Screening crystals that contain potassium by density

Calculations in VASP with r2SCAN give the density of one candidate at a time. The search covers 8 crystals that contain potassium. The target is 4.010 g/cm³, within 0.080 g/cm³.

Each candidate comes with a known mean atomic mass:

<table>
<tr><th>candidate</th><th>mean atomic mass (u)</th></tr>
<tr><td>KS (rock salt)</td><td>36</td></tr>
<tr><td>K3SiCl7 (P4/mbm)</td><td>36</td></tr>
<tr><td>KGaTeO (Pmm2)</td><td>63</td></tr>
<tr><td>K2Y2S3O (Pm)</td><td>46</td></tr>
<tr><td>KInS2 (R-3m)</td><td>55</td></tr>
<tr><td>KBe2BH2O3 (R32)</td><td>13</td></tr>
<tr><td>K5AgS3 (P-62m)</td><td>44</td></tr>
<tr><td>KCdGeO3F (P-6m2)</td><td>42</td></tr>
</table>

For crystals that contain potassium, earlier results help. When the mean atomic mass is higher, the density is mostly higher as well. The choice follows this trend.

The first candidate is K3SiCl7. Its density comes out at 2.207 g/cm³.

That is too low. So a crystal with a higher mean atomic mass comes next: KGaTeO, whose mean atomic mass is 63 u. It gives 4.078 g/cm³.

This is within the tolerance. It is the crystal we were looking for.